The task is to find, among 10 crystals that contain lithium, one with a minimum direct gap of 4.57 eV to within 0.10 eV. Candidates are calculated one by one with PBE+D3(BJ) in VASP. The crystal structures had previously been relaxed with PBE. The following table gives the known mean atomic mass of every candidate.

```
candidate,structure,mean atomic mass (u)
SrCaLi8B4O12,P2/m,16.09
LiAgF2,Pmn2_1,38.20
LiBiI4,Imma,120.59
LiAgF2,I-42d,38.20
Li2GeO3,Cmc2_1,22.42
Na5LiS6,Amm2,26.19
SrLi8CdB4O12,P2/m,18.88
LiAlO2,P4_12_12,16.48
LiBS2,I-42d,20.47
Li4GeCS6,Cm,25.40
```

In earlier results for crystals that contain lithium, those with a higher mean atomic mass have mostly shown a smaller minimum direct gap. The search makes use of this.

The first candidate is Na5LiS6, with a minimum direct gap of 1.64 eV. With the result below the target, SrCaLi8B4O12 follows, having a mean atomic mass of 16.09 u, which is lower. Its result is 4.59 eV. This crystal meets the target within the tolerance and is the one sought, found after two runs.